# Which of the crystals of space group P-3m1 has the density we are after?

Which of 11 crystals of space group P-3m1 has a density of 10.386 g/cm³, within 0.300 g/cm³? We calculate the density with LDA in Quantum ESPRESSO 7.5, one candidate at a time. Before starting, here is the mean atomic mass of every candidate:

| candidate | mean atomic mass (u) |
|---|---|
| Al3Co2Ir | 65.17 |
| NbAl | 59.94 |
| K3TaSb2O9 | 45.72 |
| MoTeS | 85.20 |
| TaCrWC | 107.20 |
| Al2GaN3 | 27.62 |
| Hf3CN2 | 95.92 |
| ScInCu2O4 | 43.86 |
| ZrSeS | 67.42 |
| ReMoP2 | 86.03 |
| TaVCrC | 73.97 |

Earlier results for crystals of space group P-3m1 show that those with a higher mean atomic mass mostly have a higher density. We use this to guide the choice.

We start with NbAl. Its density is 6.004 g/cm³. Since we are below the target, we move to a higher mean atomic mass and try Hf3CN2, with a mean atomic mass of 95.92 u. This gives 13.924 g/cm³. From a linear estimate based on the last two runs, the target should lie at a mean atomic mass near 79.85 u. The closest candidate left is MoTeS, with 85.20 u. Its result is 6.941 g/cm³. A linear estimate gives a mean atomic mass of about 90.49 u for the target. The nearest remaining candidate is ReMoP2 (86.03 u), which gives 10.346 g/cm³. We are within the tolerance now, so the search stops here with this crystal after four runs.